At which number of layers does the band gap of HfS2 (CdI2 type) reach 1.12 eV, within 0.01 eV? Calculations with LDA in Quantum ESPRESSO answer this. Before these calculations, all structures had been relaxed with PBE+D3(BJ). The choice is limited to 1, 2, 3 and 4 layers, since runs are possible only there.

The search starts at 2 layers, which gives 1.03 eV. The result lies below the target, and one run cannot tell which way to move. Trying 1 layer gives 1.12 eV. That is close enough to 1.12 eV. The search needed two runs in all.